At what pressure does the lattice parameter a of Ge4SnTe5 (I4/mmm) equal 4.1579 Å to within 0.0080 Å? This is determined by PET-OMat-S calculations in UPET 0.3.1. The set of permitted settings is restricted to 0, 2, 4 and 6 GPa.

The search begins at 0 GPa, where the value obtained is 4.3121 Å.

Present result: too high. Relevant relation: pressure usually shortens the lattice parameters. Next setting: 4 GPa. Result at 4 GPa: 4.1991 Å.

From the last two runs a linear estimate gives about 5.5 GPa, so the next run is at 6 GPa, the nearest setting to it. It returns 4.1602 Å.

The tolerance is met, and no further runs are needed. The search took three runs.

All runs described above are listed below in the order in which they were made.

```
pressure (GPa)   a (Å)
0               4.3121
4               4.1991
6               4.1602
```